Among 8 crystals that contain silicon, a crystal with a mean nearest-neighbour distance of 2.39 Å (tolerance 0.02 Å) is sought. Candidates are calculated one after the other with LDA using Quantum ESPRESSO 7.5.

The candidates are listed below together with their known mean atomic mass.

```
candidate,mean atomic mass (u)
MoSi2C3 (P3m1),31
V5SiB2 (I4/mcm),38
CdSiAs2 (P3m1),73
Hf2SiSnO8 (I-4m2),53
GeSiC2 (P-6m2),31
Co2IrSi6 (P-3m1),53
CoSi (C2/m),44
ScSiO (R-3m),30
```

Earlier results for crystals that contain silicon show that a higher mean atomic mass mostly goes with a larger mean nearest-neighbour distance. This is used to guide the choice of candidates.

The search is begun with CoSi, for which 2.28 Å is obtained. Since the result is too low, a higher mean atomic mass is required. The candidate Hf2SiSnO8 (53 u) gives 1.83 Å. With Hf2SiSnO8, the distance to the target increases, so the mean atomic mass cannot be the only relevant quantity. The search is carried on. As the value lies below the target, CdSiAs2 is selected, having a higher mean atomic mass of 73 u. It gives 2.39 Å. The crystal looked for is thus identified, its result matching the target of 2.39 Å.